Screening films that contain zinc for a target surface energy

This study searches among 8 films that contain zinc for one with a surface energy of 1.1 J/m², to within 0.1 J/m², calculating candidates one by one with LDA in CP2K 2026.2. For each candidate, the mean nearest-neighbour distance has been computed before. The following table lists these values.

```
candidate       crystal structure    film  mean nearest-neighbour distance (Å)
Ca2ZnN2(100)               I4/mmm   3.6 Å                                1.959
ZnNi2Cu(110)              Heusler   8.0 Å                                2.393
Zn2TeSe(11-20)               P3m1   8.3 Å                                2.426
MgZnO2(110)                P4/mmm   8.6 Å                                2.101
ZnBi(001)                    Pbca   8.3 Å                                2.585
ZnHgSe2(11-20)                R3m   4.1 Å                                2.412
ZnCdSe2(010)               Pmc2_1  21.6 Å                                2.466
MgZnSeS(11-20)               P3m1   6.1 Å                                2.344
```

Earlier results for films that contain zinc show that those with a larger mean nearest-neighbour distance mostly have a lower surface energy. This trend guides the choice of the next candidate.

The first calculation, for ZnCdSe2(010), yields a surface energy of 0.4 J/m².

The value is below the target. The next candidate therefore has a smaller mean nearest-neighbour distance: MgZnSeS(11-20), at 2.344 Å, gives 0.5 J/m².

As the result falls short of the target, we turn to a crystal with a smaller mean nearest-neighbour distance, namely MgZnO2(110) (2.101 Å), which yields 1.0 J/m².

The result falls within the tolerance, so this crystal is the one sought, found after three runs.